Out of 9 films that contain gallium we seek one whose ionisation energy is 5.40 eV to within 0.10 eV, computing the ionisation energy for one candidate at a time with HSE06@PBE in GPAW 26.7.0. The structures used here had been relaxed beforehand with a different method, PBEsol.

Before the search starts, the band gap of the candidates is already available from earlier calculations. The values are collected here.

| candidate | crystal structure | film | band gap (eV) |
|---|---|---|---|
| BaGa2As2(010) | P2_1/c | 9.9 Å | 1.17 |
| GaInO3(001) | C2/m | 11.8 Å | 2.15 |
| Y2AlGaN4(010) | Cm | 8.7 Å | 2.43 |
| AlGaPN(010) | Cm | 3.5 Å | 3.63 |
| LiGaO2(001) | P4_12_12 | 9.6 Å | 4.38 |
| Ga3InN4(010) | Cm | 4.9 Å | 1.98 |
| TaGaO4(110) | I4_1/amd | 4.5 Å | 4.20 |
| Ga3SbAs2(100) | C2 | 6.2 Å | 0.65 |
| GaInS2(100) | Pmn2_1 | 9.4 Å | 2.00 |

The choice of candidates is guided by a trend seen in earlier results for films that contain gallium: where the band gap is larger, the ionisation energy is mostly higher as well.

1. The first candidate is LiGaO2(001), with an ionisation energy of 7.70 eV.
2. Because the last result exceeds the target, Y2AlGaN4(010) is taken next for its smaller band gap of 2.43 eV. Its result is 4.30 eV.
3. Because the last result falls short of the target, AlGaPN(010) is taken next for its larger band gap of 3.63 eV. Its result is 6.43 eV.

The search is concluded at this step. Given the rule that guided it and the values obtained, the band gap sought lies between 2.43 eV and 3.63 eV. Among the candidates that have not been tried, there is none in this range. For comparison, the closest result was that of AlGaPN(010), at 6.43 eV, after three runs in total.